Sought: the share of Si replaced by Ge that brings the volume per atom of PdPtSi (P-62m) to 14.950 Å³, within 0.050 Å³. Each run uses PBEsol in VASP 6.6.1. The available settings are 0, 33.3, 66.7 and 100 %. No other setting can be run.

A first run at 100 % yields 15.060 Å³. The search began at the limit of the available settings, and the result there was too high. With only one direction left open, the next run took 66.7 % and returned 14.823 Å³. No setting reaches the target. The neighbouring settings 66.7 % and 100 % bracket 14.950 Å³, but neither result is within the tolerance. The closer one is 100 %, at 15.060 Å³, and a straight line between the two results would reach the target at about 85 %.